Using r2SCAN+D3(BJ) in VASP, we search for the biaxial strain in the (0001) plane that gives PtSeS (P3m1) a mean nearest-neighbour distance of 2.458 Å, within a tolerance of 0.002 Å. Keep in mind that the runs are limited to -1.5, 0, +1.5 and +3 %.

Starting at −1.5 %, we obtain 2.435 Å.

So far the result is too low. We know that stretching a crystal usually moves its atoms apart. That points us to 0 %, and this run gives 2.447 Å.

Going by a straight line through the two latest runs, the target sits at about +1.4 %. We run at +1.5 % and obtain 2.459 Å.

This is within the tolerance, and no further runs are needed.